# Searching crystals that contain nitrogen for a wanted band gap

The target was a band gap of 1.4 eV, within 0.3 eV. The candidates were 9 crystals that contain nitrogen. I calculated one at a time, with PBE0 in VASP 6.6.1. Before these runs, the structures were relaxed with a different method, PBE+D3(BJ). These are the known mean atomic masses of the candidates:

| candidate | structure | mean atomic mass (u) |
|---|---|---|
| AlBAsN | P-6m2 | 31.68 |
| InH4NF4 | I4/mcm | 20.89 |
| GaH4NF4 | I4/mcm | 16.38 |
| CaScH2N | P-6m2 | 20.21 |
| GaBPN | P-6m2 | 31.38 |
| AlH4NF4 | I4/mcm | 12.10 |
| Al2PN | R3m | 24.74 |
| AlB2PN2 | P-6m2 | 17.93 |
| ScH4NF4 | I4/mcm | 13.90 |

For crystals that contain nitrogen, earlier results show a clear trend. A higher mean atomic mass usually means a smaller band gap. So I picked candidates with that in mind.

1. The first candidate was CaScH2N. Its band gap came out at 2.4 eV.
2. The result was above the target. So I went to a higher mean atomic mass and chose InH4NF4 (20.89 u). That gave 6.8 eV.
3. InH4NF4 went the wrong way, despite the rule of thumb. Mean atomic mass clearly isn't the whole story. The search continued. Since the result is above the target, a crystal with a higher mean atomic mass comes next. GaBPN, at 31.38 u, gives 1.3 eV.

This one fits, so I stopped here.